Target: a work function of 5.4 eV, within 0.1 eV, among 11 sheets that contain tantalum. Candidates are calculated one at a time with PBE in VASP.

Previously calculated mean nearest-neighbour distances of the candidates are as follows.

| candidate | mean nearest-neighbour distance (Å) |
|---|---|
| HfTaSe2S2 | 2.539 |
| Ta2Te2C | 2.495 |
| TaWO4 | 2.058 |
| TaBiSe2S2 | 2.587 |
| TaSbS4 | 2.501 |
| ZrHfTa2Se8 | 2.632 |
| TaNbWS6 | 2.450 |
| TaNbSb2S8 | 2.499 |
| Ta4MoS10 | 2.458 |
| TaRhTe2S2 | 2.506 |
| HfTaSe4 | 2.630 |

For sheets that contain tantalum, earlier results indicate that work functions mostly fall as mean nearest-neighbour distances rise. Candidates are chosen accordingly.

Candidate 1, TaRhTe2S2: work function 4.7 eV. That is too low. Next comes a crystal with a smaller mean nearest-neighbour distance: TaNbWS6, at 2.450 Å. It gives 5.8 eV. The last two results, joined by a straight line, place the target near a mean nearest-neighbour distance of 2.470 Å. Ta4MoS10, with 2.458 Å, is closest of those left. Result: 5.9 eV. The value for Ta4MoS10 departs from the target, against expectation from mean nearest-neighbour distance. Other factors matter. The search continues. A candidate with a larger mean nearest-neighbour distance should bring the value down. The next one is TaSbS4, whose mean nearest-neighbour distance is 2.501 Å, and it gives 5.5 eV. With a target of 5.4 eV, this crystal meets the criterion, and no further crystals are needed.